Here we look for a strain along [0001] under uniaxial stress that brings the uniaxial stress of Ru (hcp) to -12.3 GPa. The tolerance is 1.0 GPa. The runs use PBEsol in the unnamed code. Pick from -2, -1, +1 and +2 %. Those are the only settings we can run.

The first run, at +2 %, gives 11.9 GPa. The last value was too high. Since more stretching needs more tensile stress, the right move is toward +1 %. The result there is 6.0 GPa. The linear estimate from the last two runs is about -2.1 %. The nearest setting is -2 %. There we get -12.5 GPa. That falls within the tolerance. We are done after three runs.